Which of 13 crystals that contain silicon has an effective hole mass of 3.63 mₑ within 0.10 mₑ? Candidates are calculated one after the other with mBJ in VASP. The input structures were relaxed with r2SCAN prior to this work.

Values of band gap for each candidate, from earlier calculations, are listed below.

| candidate | structure | band gap (eV) |
|---|---|---|
| SiC | R3m | 2.910 |
| Ti5SiN8 | F-43m | 1.142 |
| Mg2SiGeO6 | Cm | 5.652 |
| Li2La2Si3O10 | I4/mmm | 3.778 |
| Si4SnC5 | R3m | 1.556 |
| BaHfSi3O9 | P-6c2 | 7.257 |
| LuYSi2O7 | C2/m | 6.882 |
| Si10GeSn5 | P2 | 0.482 |
| Cd2SiGeO6 | P2_1/c | 3.598 |
| ZrSiC2 | R3m | 1.538 |
| ZnCd3Si2Ge2O12 | P1 | 3.787 |
| TiSiC2 | P6_3mc | 1.744 |
| CaAg2SiS4 | I222 | 1.596 |

Earlier results for crystals that contain silicon show that those with a larger band gap mostly have a larger effective hole mass. This guides the choice of candidates.

ZnCd3Si2Ge2O12 is calculated first and gives 2.00 mₑ. Since the value is below the target, LuYSi2O7 is chosen next for its larger band gap of 6.882 eV. It yields 4.06 mₑ. From a straight line through the two most recent results, the target lies at a band gap of about 6.236 eV. The next run is therefore Mg2SiGeO6 (band gap 5.652 eV), giving 3.62 mₑ. The result matches the target, which identifies this crystal as the one sought and ends the search.